## Lattice thermal conductivity at 300 K of crystals that contain hafnium: search for a target value

To find which of 12 crystals that contain hafnium has a lattice thermal conductivity at 300 K of 33.4 W/(m K) within 1.0 W/(m K), candidates are calculated singly with PET-OMAD-S in UPET 0.3.1. The candidates and their known mean atomic masses are:

| candidate | structure | mean atomic mass (u) |
|---|---|---|
| Hf3N2O3 | Cmcm | 76 |
| HfC | zinc blende | 95 |
| HfPdSi | half-Heusler | 104 |
| HfO2 | P2_1/c | 70 |
| HfO2 | Pbcn | 70 |
| ZrHf2TiO8 | Immm | 52 |
| Ba2HfTiO6 | Fm-3m | 60 |
| HfO2 | Pca2_1 | 70 |
| HfSn3O8 | Cmmm | 55 |
| Sr6HfO8 | Fm-3m | 55 |
| HfNiSn | half-Heusler | 119 |
| Hf2SN2 | P-3m1 | 83 |

Earlier data on crystals that contain hafnium show that the lattice thermal conductivity at 300 K is mostly higher where the mean atomic mass is higher. This holds for crystals that contain hafnium and directs the search.

The first candidate is HfPdSi, with a lattice thermal conductivity at 300 K of 35.5 W/(m K).

This is too high, so a crystal with a lower mean atomic mass is next: HfC, at 95 u. It gives 32.8 W/(m K).

This crystal meets the target of 33.4 W/(m K), so the search stops here.